Which of 9 crystals of four elements has a transverse speed of sound of 1.44 km/s, to within 0.09 km/s? We calculate the transverse speed of sound with PET-MAD-S 1.6 in UPET 0.3.1, one candidate at a time.

From earlier calculations, the candidates have these values of volume per atom:

```
candidate	structure	volume per atom (Å³)
ZrWMoN3	Cmc2_1	10.821
Zn2Be2SeS3	P3m1	17.723
Al6BAs6P	Imm2	21.200
InBAsP	P-4m2	18.932
GaInBSb3	Imm2	26.684
CdHg3Te3S	Pmm2	32.866
Nb3VC2N2	P-6m2	12.288
Y6GaInC2	Fm-3m	23.239
GaIn2Te2Se	Immm	27.075
```

The choice is guided by what earlier results show for crystals of four elements, namely that a larger volume per atom mostly comes with a lower transverse speed of sound. The search begins with InBAsP, which gives 3.07 km/s. To bring the value down, we pick GaIn2Te2Se, whose volume per atom of 27.075 Å³ is larger. This yields 1.82 km/s. That is too high, so next we take a crystal with a larger volume per atom: CdHg3Te3S, whose volume per atom is 32.866 Å³. It gives 1.34 km/s. It is worth recording where this search finishes. The bounds on the volume per atom are 27.075 Å³ and 32.866 Å³, fixed by the results so far and by the guiding rule, and no untried crystal falls between them. The best we managed was 1.34 km/s, for CdHg3Te3S, after three runs in total.